It is to be found which of 10 crystals of space group R3 reaches a Young's modulus of 31 GPa to within 7 GPa. For this, PET-OMat-S calculations in UPET 0.3.1 are run on one candidate at a time.

Values of volume per atom from earlier calculations are given below for each candidate.

\begin{tabular}{lr}
\hline
candidate & volume per atom (Å³) \\
\hline
Co3IrSi4 & 11.6 \\
Mn3CoSi4 & 11.4 \\
Y3Au3SeS5 & 25.2 \\
Ru4SiC3 & 11.9 \\
Al4Co3Ni & 12.2 \\
Al5Cu5Ru2 & 13.5 \\
ScNi2RuO6 & 10.9 \\
Ni3RuSn4 & 16.7 \\
Al2FeRuO6 & 9.9 \\
SrFeSnAsO6 & 13.5 \\
\hline
\end{tabular}

Among crystals of space group R3, a larger volume per atom has mostly been found together with a lower Young's modulus in earlier results. The choice of the next candidate is guided by this.

A first calculation was made for Ru4SiC3, giving 107 GPa.

The last result lies above the target, which points to a crystal with a larger volume per atom. Al5Cu5Ru2, at 13.5 Å³, produces 117 GPa.

With Al5Cu5Ru2, the result moved in the wrong direction, contrary to the rule of thumb. The volume per atom alone is evidently not decisive, and the search was carried on. Since the result was too high, Ni3RuSn4 was chosen next for its larger volume per atom of 16.7 Å³. A value of 89 GPa was obtained.

That is too high, so the next candidate should have a larger volume per atom: Y3Au3SeS5, with a volume per atom of 25.2 Å³. It gives 33 GPa.

With this result, the crystal sought is identified, and the search is stopped.